I searched for the pressure that gave LaGa2Ni (Cmmm) a change in volume per atom of −7.627 % within 0.300 %, calculating each setting with PBEsol in SIESTA. Runs were possible at 3, 6, 9 and 12 GPa and at no other settings.

I started at 12 GPa, which gave −9.604 %.

The result from the first run, made at an end setting, was too low. Because no setting existed past that end, the search could only continue in one direction, and 9 GPa gave −7.627 %. With that run inside the tolerance, the search was complete after two runs.